## Crystals of space group I-42m: selection of a crystal with a given formation energy

Among 11 crystals of space group I-42m, a crystal with a formation energy of −0.781 eV/atom ± 0.100 eV/atom is sought. Candidates are calculated one after another using MACE at the MACE-MPA-0 level. For each candidate, the volume per atom has been obtained in earlier calculations. These values are listed here.

| candidate | volume per atom (Å³) |
|---|---|
| TiMnCu2S4 | 19.6 |
| HfTi3Se8 | 22.3 |
| MgHfAl2O6 | 9.7 |
| NiPb3P4 | 26.1 |
| KLaZr2O6 | 14.3 |
| BeCdPb2As4 | 26.8 |
| KLaSn2O6 | 13.6 |
| ZrHf3O8 | 11.4 |
| CaHfAl2O6 | 10.0 |
| LaScAl2O6 | 10.4 |
| SrHfAl2O6 | 10.4 |

Among crystals of space group I-42m, a larger volume per atom has mostly been found together with a higher formation energy in earlier results, and the search is guided accordingly.

Starting with KLaZr2O6, a value of −3.290 eV/atom was obtained.

As the last result is too low, NiPb3P4, with a larger volume per atom (26.1 Å³), was calculated next and gave 0.115 eV/atom.

A linear estimate from the last two points places the target near a volume per atom of 23.0 Å³. The closest remaining candidate is HfTi3Se8, at 22.3 Å³, which yielded −0.833 eV/atom.

The result lies within the tolerance, and the crystal is taken as the one that was looked for.